**Share of In replaced by Al as a handle on the lattice parameter c of GaInAs2 (P3m1)**

We look for the share of In replaced by Al that gives GaInAs2 (P3m1) a lattice parameter c of 6.8543 Å, within 0.0100 Å, using PBEsol calculations in GPAW 26.7.0. Keep in mind that calculations are possible at 0, 33.3, 66.7 and 100 % only.

Starting at 100 %, the result is 6.6007 Å. Since the starting setting was an extreme one and its result came out too low, the search can only move in one direction. Trying 66.7 % gives 6.6783 Å.

That moved in the right direction, though not far enough. Going further, to 33.3 %, gives 6.7604 Å. Since the last step did not go far enough, we continue to 0 % and get 6.8519 Å. That is close enough to 6.8543 Å to lie within the tolerance, so the search stops after four runs.

Below, each run appears in the order it was made.

```json
[
  {"share replaced (%)": 100, "c (Å)": 6.6007},
  {"share replaced (%)": 66.7, "c (Å)": 6.6783},
  {"share replaced (%)": 33.3, "c (Å)": 6.7604},
  {"share replaced (%)": 0, "c (Å)": 6.8519}
]
```